## How I found the biaxial strain in the (0001) plane for a chosen strain normal to the plane in Fe2S3O12 (R-3)

At what biaxial strain in the (0001) plane does Fe2S3O12 (R-3) reach a strain normal to the plane of −0.943 %, within 0.200 %? I worked it out with MACE-MPA-0 calculations in MACE. I can only run the calculations at -2, -1, +1 and +2 %, so the answer has to come from one of those settings.

At +2 % the first calculation gives −2.098 %. So far the value is too low. We know that a crystal that is stretched in a plane usually gets thinner across it, so the next setting I tried was +1 %. It gave −0.966 %. This is close enough to −0.943 %, so no further runs were needed.